## Search over pressure for a wanted longitudinal speed of sound in SiO2 (rutile)

At which pressure does the longitudinal speed of sound of SiO2 (rutile) reach 11.68 km/s, within 0.03 km/s? Answered by PBEsol calculations in VASP 6.6.1. Choice of setting is restricted to 0, 4, 8 and 16 GPa.

Start at 8 GPa, giving 12.02 km/s. The result is too high. To find the direction, a run at 0 GPa follows: 11.67 km/s. This lies within tolerance. No further runs are needed. Interpolated between the runs, the setting for exactly 11.68 km/s is about 0.23 GPa.